# Screening crystals that contain thallium by volume per atom

We look for a crystal among 11 crystals that contain thallium with a volume per atom of 38.10 Å³. A result within 1.00 Å³ counts. Each candidate is calculated on its own with PBE in VASP.

The following table lists the mean atomic mass of the candidates, which is already known.

```
candidate    structure  mean atomic mass (u)
TlH3        Cu3Au type                  51.9
MgTl2      cubic Laves                 144.4
TaTlH4          P4/mmm                  64.9
TlW          CsCl type                 194.1
TlMo         rock salt                 150.2
Tl3S2             R-3m                 135.5
BaTl         rock salt                 170.9
TaTlO2          P6/mmm                 104.3
Tl3ICl2          P-3m1                 135.2
Tl3BiO4          Pm-3m                 110.8
Tl2Cl      cubic Laves                 148.1
```

Earlier results for crystals that contain thallium show a trend. Those with a higher mean atomic mass mostly have a larger volume per atom. I used this to choose the next candidate. For BaTl, the first candidate, we get 47.76 Å³. That value is too high. We move to a lower mean atomic mass and take Tl3ICl2, whose mean atomic mass is 135.2 u. The result is 38.01 Å³. This result is within the tolerance, so the search is over. This is the crystal we wanted.